In this example, runs with MACE-MPA-0 in MACE are made at different settings of biaxial strain in the (001) plane until the strain normal to the plane of NbW3 (Cmmm) lies within 0.30 % of -3.12 %. Calculations are available only at the following settings: -3, -1.5, +1.5 and +3 %.

The search starts at -3 %. The result there is 3.17 %. Result so far: too high. Physical basis for the next step: a crystal that is stretched in a plane usually gets thinner across it. Next setting: +1.5 %, giving -1.50 %. The last two results, joined by a straight line, meet the target at about +3.1 %. At +3 %, the available setting closest to this, the result is -2.96 %. This meets the target of -3.12 % within the tolerance. The search is complete.